**Which of the crystals of space group P-3m1 that contain fluorine has the wanted band gap?**

The question here is which of 8 crystals of space group P-3m1 that contain fluorine reaches a band gap of 7.5 eV, give or take 0.3 eV. We calculated the band gap one candidate at a time, using r2SCAN in GPAW. Here are the formation energies of all the candidates, as found in earlier calculations.

| candidate | formation energy (eV/atom) |
|---|---|
| Cs3CdPb2F9 | -2.703 |
| Ca2PF | -2.030 |
| RbKZrF6 | -3.675 |
| K3Mg2CdF9 | -3.266 |
| Ca2AsF | -1.997 |
| K3MgCd2F9 | -2.967 |
| Ca2NF | -2.119 |
| CsRbZrF6 | -3.690 |

Previous results for crystals of space group P-3m1 that contain fluorine suggest that the formation energy and the band gap tend to move in opposite directions: a higher formation energy mostly means a smaller band gap. We let this guide our choice.

First we calculated Ca2AsF: 0.4 eV. The value is below the target, so we picked CsRbZrF6, which has a lower formation energy (-3.690 eV/atom). Its result is 7.6 eV. This matches 7.5 eV within the tolerance, so the search is over.